## Finding the biaxial strain in the (100) plane that gives AlCuPt2 (P4/mmm) the wanted volume per atom

The aim of this search is the biaxial strain in the (100) plane that brings the volume per atom of AlCuPt2 (P4/mmm) to 13.974 Å³ within 0.010 Å³. All runs use PBE in VASP. My runs are restricted to -1, -0.5, 0, +0.5 and +1 %.

I started at 0 %, which gives 14.112 Å³. The value so far was too high. Since stretching a crystal usually gives it more volume, I moved to -0.5 %, on the side this points to, and obtained 14.043 Å³. A straight line through the last two runs reaches the target at about -1.00 %. The nearest available setting is -1 %, which gives 13.971 Å³. This meets the target within the tolerance, so I concluded the search after three runs.